The task is to locate the strain along [001] under uniaxial stress for which the volume per atom of Mo3Sb7 (Im-3m) equals 21.853 Å³, with a tolerance of 0.020 Å³. All runs use PBEsol in VASP 6.6.1. Calculations are available only at -2, -1, 0, +1 and +2 %, so the question can be answered only for these settings.

A first calculation is made at +1 % and gives 21.782 Å³. As the result is too low and stretching a crystal usually gives it more volume, the search moves to +2 %. That run gives 21.863 Å³. In total two runs were needed, as this result falls within the tolerance.